# Picking a crystal from crystals that contain hydrogen by its density

In this example we had 11 crystals that contain hydrogen and wanted to find one with a density of 3.26 g/cm³, within 0.60 g/cm³. We calculated the density with PBE in the unnamed code, one candidate at a time. The mean atomic mass of each candidate was known beforehand and is listed below.

<table>
<tr><th>candidate</th><th>structure</th><th>mean atomic mass (u)</th></tr>
<tr><td>H2Se</td><td>rutile</td><td>27.0</td></tr>
<tr><td>AlGeSbH2</td><td>R3m</td><td>44.7</td></tr>
<tr><td>CaH</td><td>P6/mmm</td><td>20.5</td></tr>
<tr><td>Be8H</td><td>P-6m2</td><td>8.1</td></tr>
<tr><td>AlH4</td><td>Pm-3m</td><td>6.2</td></tr>
<tr><td>TiH5</td><td>I4/mmm</td><td>8.8</td></tr>
<tr><td>OsH</td><td>WC type</td><td>95.6</td></tr>
<tr><td>Hf3H</td><td>Cu3Au type</td><td>134.1</td></tr>
<tr><td>Cu2H3</td><td>P6/mmm</td><td>26.0</td></tr>
<tr><td>Hg6H</td><td>Cmmm</td><td>172.1</td></tr>
<tr><td>Pt2H</td><td>I4/mmm</td><td>130.4</td></tr>
</table>

Our choice was guided by earlier results for crystals that contain hydrogen. In those, a higher mean atomic mass had mostly come with a higher density. We began with CaH and obtained a density of 1.62 g/cm³. The last value was too low, so we looked for a higher mean atomic mass. With 27.0 u, H2Se fit, and it gave 3.17 g/cm³. The search was finished. H2Se had a value of 3.17 g/cm³, which met the target of 3.26 g/cm³, after two runs.